At which strain along [1-100] under uniaxial stress does the transverse strain of NaCrSe2 (R-3m) reach 0.220 %, within 0.040 %? This section answers the question with PBEsol calculations in GPAW. Keep in mind that the settings are fixed in advance. Only -1.5, -0.75, +0.75 and +1.5 % can be used.

We start at −1.5 %. This gives 0.420 %. At this point the value is too high. It is known that a crystal that is stretched in one direction usually shrinks across it, so the search moves to −0.75 %. The result there is 0.216 %.

This is within the tolerance, so the search ends after two runs. An interpolation between the runs places the exact value of 0.220 % near −0.765 %.